### The electron affinity of films with (11-20) faces that contain nitrogen and the closest match to a target

An electron affinity of 2.94 eV, within 0.06 eV, is the target for a search among 10 films with (11-20) faces that contain nitrogen. The calculations use HSEsol in VASP 6.6.1, one candidate after another. Before these calculations, the structures had been relaxed with PBE. The band gap of each candidate is known from earlier calculations and is listed below.

```
candidate         crystal structure   film  band gap (eV)
InN(11-20)                 wurtzite  7.2 Å          1.214
AlGaPN(11-20)                   R3m  7.1 Å          1.760
ScAlGaN3(11-20)                P3m1  9.2 Å          2.102
Al2InP2N(11-20)                P3m1  7.5 Å          1.858
B2PN(11-20)                     R3m  7.3 Å          1.060
Al2PN(11-20)                   P3m1  3.5 Å          3.524
BN(11-20)                  wurtzite  5.1 Å          5.306
Sc2AlInN4(11-20)               P3m1  5.2 Å          2.158
ScInN2(11-20)                  R-3m  9.9 Å          1.286
HgSnPN(11-20)                  P3m1  7.9 Å          1.272
```

Earlier results for films with (11-20) faces that contain nitrogen show that those with a larger band gap mostly have a smaller electron affinity. This guides the choice among the candidates.

The calculation for ScInN2(11-20) comes first and yields 3.63 eV. The result is too high. A crystal with a larger band gap follows, ScAlGaN3(11-20) at 2.102 eV, and gives 2.99 eV. This is the crystal that was looked for, and the search stops here.